Target: volume per atom of ReW2MoS8 (P3m1) equal to 16.82 Å³ (tolerance 0.03 Å³). Varied: biaxial strain in the (0001) plane. Method: PBE+D3(BJ), GPAW. No runs are provided outside the set -2.4, -1.6, -0.8 and 0 %.

Run 1: 0 %, result 17.20 Å³.

Value so far: too high. Physically, stretching a crystal usually gives it more volume. The search therefore moves to -1.6 %, with the result 16.81 Å³. This is within the tolerance, and the search ends.